### Finding the number of layers that gives MoSe2 (P6_3/mmc) a wanted band gap

We want the band gap of MoSe2 (P6_3/mmc) to come to 0.93 eV, within 0.04 eV, by changing the number of layers. Calculations with r2SCAN+rVV10 in VASP show when it does. The crystal structures were relaxed beforehand with another method, PBE+D3(BJ). Only the settings 1, 2, 3 and 5 layers are available for runs.

Start with 1 layer: the result is 1.66 eV. The first result, taken at an end of the range, was too high. That leaves settings on one side only, so we go on with 3 layers, which yields 1.03 eV. Right direction, but not far enough. The next run, at 5 layers, gives 0.91 eV. This is within the tolerance, so the search stops here.